The target is an elastic constant C44 of 126 GPa, with a tolerance of 4 GPa, among 10 crystals that contain nitrogen. Each candidate is calculated separately with MACE-MPA-0 in MACE 0.3.16.

Earlier calculations already provide the formation energy of all candidates:

```
candidate,formation energy (eV/atom)
ZrHfN2 (P4/nmm),-1.7816
MgSiN2 (R3m),-0.8811
ZrHf3CN3 (I4mm),-1.6536
RbTaCuN2 (P-4m2),-0.3213
Hf3TiC3N (R3m),-1.2068
Sc4BN5 (R-3m),-1.2512
Ta3CrN4 (R-3m),-0.8246
HfRuN (P3m1),-0.5994
YSc2AlN4 (R-3m),-1.6041
Y2InN3 (P-3m1),-1.0633
```

In earlier results for crystals that contain nitrogen, the formation energy and the elastic constant C44 mostly move in opposite directions. A higher formation energy therefore points to a lower elastic constant C44, and that guides the choice.

First up is ZrHf3CN3. Its elastic constant C44 comes out at 146 GPa. To bring the value down, the next candidate has a higher formation energy: YSc2AlN4 (-1.6041 eV/atom). The result is 123 GPa. That matches the target within the tolerance, so the search stops with this crystal.